# Tuning the strain normal to the plane of GeBi3SbTe7 (P3m1) by biaxial strain in the (0001) plane

The question is which biaxial strain in the (0001) plane brings the strain normal to the plane of GeBi3SbTe7 (P3m1) to 1.50 %, with a tolerance of 0.30 %. It is answered with rev-vdW-DF2 calculations in Quantum ESPRESSO. Results can be obtained for -3, -1.5, +1.5 and +3 %, and for no setting in between or beyond.

Starting at +3 %, the result is −3.21 %.

The value so far is too low. Since a crystal that is stretched in a plane usually gets thinner across it, the next setting is +1.5 %, which gives −1.61 %.

A straight line through the last two runs reaches the target at about −1.4 %. The nearest available setting is −1.5 %, which gives 1.70 %.

The result lies close enough to the target of 1.50 %, so no further run is needed.